**Matching a shear modulus within crystals that contain cadmium**

Among 14 crystals that contain cadmium, one with a shear modulus of 24 GPa (tolerance 2 GPa) is wanted. Candidates are calculated singly with PBEsol in VASP.

Previous calculations provide the mean nearest-neighbour distance of every candidate, as listed below.

\begin{tabular}{lr}
\hline
candidate & mean nearest-neighbour distance (Å) \\
\hline
CdPb3S4 (R-3m) & 2.86 \\
ZnCd2HgSe3S (Pm) & 2.49 \\
MgCd3Se3S (R3m) & 2.57 \\
Zn3CdTe2Se2 (P3m1) & 2.54 \\
HfCdN2 (P3m1) & 2.17 \\
CdO (wurtzite) & 2.19 \\
HfCdAs2O8 (I-4m2) & 1.79 \\
CdPbF4 (P4/mmm) & 2.40 \\
Cd3TeS2 (P3m1) & 2.57 \\
Mg2CdAg (Heusler) & 2.91 \\
Be3CdSeS3 (R3m) & 2.17 \\
MgZnCdTe3 (P6\_3mc) & 2.71 \\
Cd4TeSe2S (P-42m) & 2.61 \\
CdSe (wurtzite) & 2.64 \\
\hline
\end{tabular}

Earlier results for crystals that contain cadmium show that those with a larger mean nearest-neighbour distance mostly have a lower shear modulus. This guides the choice of the next candidate.

The search begins with Be3CdSeS3, whose shear modulus is 41 GPa.

Too high. The next candidate, ZnCd2HgSe3S, has a larger mean nearest-neighbour distance of 2.49 Å and gives 17 GPa.

A straight line through the two latest results suggests a mean nearest-neighbour distance of about 2.40 Å. The next run is for CdPbF4, at 2.40 Å, and gives 25 GPa.

With this result, the sought crystal is found and the search is complete.